This section determines the thickness of a film with (10-10) faces at which CrTe (NiAs type) has a density of states near the Fermi level of 0.67 states/eV per atom, to within 0.02 states/eV per atom, using PBEsol calculations in Quantum ESPRESSO 7.5. I could run the calculations only at the following settings: 3.5, 7, 10.5 and 14 Å.

At 3.5 Å, the first calculation yielded 0.33 states/eV per atom. At the extreme setting used first, the result came out too low. This left settings on one side only, and the following run, at 7 Å, gave 0.56 states/eV per atom.

The direction was correct, the distance not. At 10.5 Å, further along, the result was 0.60 states/eV per atom. Going further in the same direction, to 14 Å, gave 0.66 states/eV per atom. This falls within the tolerance, and the search was complete.